**Determination of the biaxial strain in the (001) plane at which AlGa3Bi2As2 (Pm) attains a prescribed strain normal to the plane**

This problem asks for the biaxial strain in the (001) plane that brings the strain normal to the plane of AlGa3Bi2As2 (Pm) to 1.14 %, within 0.10 %. Each run is a PET-MAD-S 1.6 calculation in UPET. Calculations can be carried out only at the following settings: -2, -1, +1 and +2 %.

A first run is made at -1 %. It gives 0.54 %.

It is known that a crystal that is stretched in a plane usually gets thinner across it. As the value so far is too low, the next setting lies on the side this indicates, and the run at -2 % gives 1.08 %.

This is within the tolerance, and the search ends here.